Tuning the volume per atom of PbSe (rock salt) by strain along [111] under uniaxial stress

We want to find the strain along [111] under uniaxial stress at which PbSe (rock salt) has a volume per atom of 28.283 Å³, to within 0.010 Å³. The calculations are done with PET-OMAD-S in UPET 0.3.1. Each run must use one of the settings -3, -2, -1 and 0 %. Other settings are not available.

We start at 0 % and obtain 28.438 Å³. Known from physics: stretching a crystal usually gives it more volume. With the current value too high, the search moves to -1 % and obtains 28.381 Å³. From a linear estimate through the two most recent runs, the target should lie at about -2.7 %. The next run is at -3 %, the nearest available setting, and gives 28.256 Å³. At -3 % and -1 % we are on opposite sides of the target, so -2 %, which lies between them, comes next. It yields 28.321 Å³. Result of the search: no setting found. Neighbouring settings -3 % and -2 % give values on either side of the target of 28.283 Å³, and both are outside the tolerance. Closest setting: -3 %, at 28.256 Å³. Linear estimate for the target: about -2.6 %.

Below, the runs described in this section are listed in the order in which they were done.

```
strain (%)  volume per atom (Å³)
0                         28.438
-1                        28.381
-3                        28.256
-2                        28.321
```